Strain along [001] under uniaxial stress and the minimum direct gap of LaTiAlPbO6 (F-43m)

Calculations with revPBE in SIESTA 5.4.2 are used to identify the strain along [001] under uniaxial stress that brings the minimum direct gap of LaTiAlPbO6 (F-43m) to 2.63 eV, within 0.01 eV. Structural relaxation preceded these calculations and was performed with PBEsol. Results can be obtained at 0, +1, +2 and +3 %, and at no other settings.

A first calculation is carried out at +1 % and returns 2.71 eV. This value is too high, and a single run does not indicate in which direction to proceed. A second run is therefore made at +2 %, giving 2.67 eV. A straight line fitted to the last two values meets the target at approximately +3.0 %. The run at +3 %, the setting closest to this estimate, returns 2.63 eV. The result is therefore close enough to the target of 2.63 eV, and the search ends after three runs.